Here we search for one setting. What pressure brings the elastic constant C11 of NaCl (rock salt) to 116 GPa? We accept any result within 3 GPa. The runs use UPET with PET-OMAD-S. Keep in mind that we cannot pick any setting we like. Runs exist for 0, 2, 4 and 6 GPa and nothing else.

First try: 0 GPa. This gives 54 GPa. The first run sat at the edge of the available settings. Its result was too low, so every remaining candidate lies on one side. We try 2 GPa and get 76 GPa. A linear estimate from the last two runs puts the target near 5.6 GPa. We take the closest setting we have, 6 GPa. The result is 117 GPa. Target met. At 6 GPa the result is 117 GPa. The search took three runs in all.